The strain along [001] under uniaxial stress at which Cr3SiO8 (Pmmm) reaches a target volume per atom

The question here is which strain along [001] under uniaxial stress gives Cr3SiO8 (Pmmm) a volume per atom of 9.49 Å³, to within 0.01 Å³. Calculations with PET-OMat-S, run in UPET 0.3.1, are used to answer it. Calculations are available only at the following settings: 0, +0.8, +1.6 and +2.4 %.

Run 1 is made at +2.4 %. It gives 9.68 Å³. So far the result is too high. It is known that stretching a crystal usually gives it more volume. The search therefore continues with +0.8 %, and the calculation returns 9.55 Å³. Assuming a straight-line dependence through the last two runs, the target would be met at about +0.06 %. At 0 %, the nearest available setting, the result is 9.49 Å³. That is within the tolerance, and no further run is needed.